Which biaxial strain in the (0001) plane brings the band gap of AlGa5N6 (R3) to 2.28 eV? We accept results within 0.01 eV. Each run is done with CP2K 2026.2 at the LDA level. We did not relax the structures again here. They had already been relaxed with r2SCAN. The list of possible settings is fixed: -2.4, -1.6, -0.8 and 0 %. Runs at other settings are not possible.

We start at 0 %. The result is 2.24 eV. Run one sat at the edge of the available settings. The value it gave was too low. So the search can only move one way from here. Next up is -1.6 %, which gives 2.31 eV. From a linear estimate, the target lies at about -0.91 %. We pick -0.8 %, the nearest available setting, and get 2.28 eV. The result falls within the tolerance. The search is done, with three runs in total.